Here the question is which crystal among 11 films that contain strontium reaches a band gap of 3.4 eV, within 0.1 eV. We calculate the band gap candidate by candidate with PBEsol in the unnamed code. The table below lists the mean nearest-neighbour distance of every candidate, taken from earlier calculations.

| candidate | crystal structure | film | mean nearest-neighbour distance (Å) |
|---|---|---|---|
| Sr2VO4(001) | I4/mmm | 18.8 Å | 2.091 |
| SrCaVO4(001) | – | 13 Å, Ca at the surface | 2.071 |
| SrCaSb(100) | I4/mmm | 4.8 Å | 3.181 |
| SrLa(11-20) | WC type | 9.6 Å | 3.592 |
| BaSrCu2O3(100) | – | 13 Å, Sr at the surface | 1.959 |
| Sr2MgB2O6(100) | C2/m | 7.9 Å | 1.652 |
| Sr2MgSb2(110) | Cmc2_1 | 9.2 Å | 2.954 |
| Sr2ZnBiP(010) | P2_1/m | 4.5 Å | 2.543 |
| SrW2O6(010) | C2/m | 8.8 Å | 1.918 |
| Sr2HfSiO6(110) | Fm-3m | 10.9 Å | 1.963 |
| SrCaTi2O6(100) | I-42m | 8.1 Å | 1.979 |

The choice of candidates is guided by earlier results for films that contain strontium, in which a larger mean nearest-neighbour distance mostly comes with a smaller band gap.

1. We start with Sr2VO4(001), whose band gap comes out as 0.0 eV.
2. The result lies below the target. Following the rule of thumb, we pick a crystal whose mean nearest-neighbour distance is smaller, namely Sr2MgB2O6(100) (1.652 Å), and obtain 3.4 eV.

With this result the search is over, because this crystal is the one being sought.